## Tuning the density of InN (wurtzite) by biaxial strain in the (10-10) plane

At which biaxial strain in the (10-10) plane does the density of InN (wurtzite) come to 6.846 g/cm³, within 0.008 g/cm³? Calculations with PBEsol in VASP 6.6.1 answer this. Runs are available only at the following settings: -0.75, 0, +0.75 and +1.5 %.

Starting at 0 %, the calculation gives 6.901 g/cm³. Going to +1.5 % is the natural next step, because the value is too high and stretching a crystal usually lowers its density. The run at +1.5 % gives 6.790 g/cm³. A straight line through the last two runs reaches the target at about +0.74 %. The nearest available setting is +0.75 %, which gives 6.846 g/cm³. The result lies within the tolerance, and the search is finished.